Goal: find which of 10 crystals of space group I4/mmm has a longitudinal speed of sound of 7.6 km/s, within 0.2 km/s. We calculate the longitudinal speed of sound one candidate at a time with MACE-MPA-0 in MACE. Known beforehand for all candidates, the mean atomic mass is:

```
candidate   mean atomic mass (u)
MnCo5Ni2                      58
Co2Ni3Si10                    38
Sn4PbSe5                     108
Pb3Te2S                      151
SrO2                          40
WSi2                          80
ZnSn4Te5                     118
Al3Fe4                        43
SrMnPb2                      139
Ni3Ru4                        83
```

Among crystals of space group I4/mmm, a higher mean atomic mass mostly goes with a lower longitudinal speed of sound, according to earlier results. The search uses this to pick candidates. We start with MnCo5Ni2 and get 6.1 km/s. We need a higher value and turn to Co2Ni3Si10, with a lower mean atomic mass of 38 u. It returns 7.5 km/s. The result meets the target of 7.6 km/s, so this crystal is the answer.